### Screening films with (001) faces for a target maximum atomic spin moment

Which of 12 films with (001) faces has a maximum atomic spin moment of 2.04 μB, within 0.09 μB? Runs with PBEsol in SIESTA 5.4.2 test one candidate at a time. The structures used here come from a relaxation with PBE. That step came first.

The density of states near the Fermi level of every candidate is known from earlier calculations:

```
candidate        crystal structure                     film  DOS within 0.2 eV of the Fermi level (states/eV per atom)
FeCoMo(001)                      –  12 Å, Mo at the surface                                                      1.157
Fe2N(001)                     Pbcn                    4.7 Å                                                      1.061
Ni2Cu3(001)                   Immm                    6.3 Å                                                      1.241
FeB(001)                      Pnma                    8.0 Å                                                      0.642
Mn3Co2O5(001)                    –  11 Å, Co at the surface                                                      0.721
Cr3Se4(001)                   C2/m                   11.4 Å                                                      0.402
MnO(001)                         –  11 Å, Mn at the surface                                                      0.330
Co2Ni2AuPt(001)                  –  13 Å, Au at the surface                                                      1.311
Mn3Ni2O5(001)                    –  11 Å, Ni at the surface                                                      0.775
FeGe(001)                    P2_13                    7.0 Å                                                      0.801
Co2Ni2PdPt(001)                  –  13 Å, Pd at the surface                                                      1.307
CoNiPt(001)                      –  13 Å, Pt at the surface                                                      1.275
```

The choice uses a trend seen before in films with (001) faces. Crystals of this kind with a higher density of states near the Fermi level mostly have a smaller maximum atomic spin moment.

Run 1 is for Cr3Se4(001). It gives 3.62 μB.

The last result is too high, so the search moves to a higher density of states near the Fermi level. FeGe(001) (0.801 states/eV per atom) gives 2.08 μB.

It meets the target of 2.04 μB within the tolerance. The search stops after two runs.